### Adjusting share of V replaced by Ta to reach a chosen lattice parameter c in VB2 (P6/mmm)

Goal for VB2 (P6/mmm): find the share of V replaced by Ta that gives a lattice parameter c of 3.02 Å, to within 0.02 Å. Runs are done in the unnamed plane-wave code at the PBE level. We can set up runs at 0, 33.3, 66.7 and 100 % and at no other setting.

Beginning with 66.7 %, the value comes out at 3.26 Å. With the value above target, the next run goes to 0 % to see the trend. It gives 3.03 Å. That is within the tolerance of the target, so the search stops here.